Target: a band gap of 0.30 eV within 0.01 eV for Bi2Te3 (R-3m). Variable: biaxial strain in the (0001) plane. Calculations: r2SCAN, GPAW. The geometries used here come from a relaxation with PBE+D3(BJ). The admissible settings are -1.2, 0, +1.2 and +2.4 %, and no others.

Starting at −1.2 %: 0.54 eV.

Since the first run already sat at an end of the range and came out too high, every remaining candidate lies on one side of it. Next: +1.2 %. Result: 0.38 eV.

The linear estimate is about +2.4 %, and the nearest setting available is +2.4 %. It gives 0.30 eV.

This is within the tolerance, and the search ends.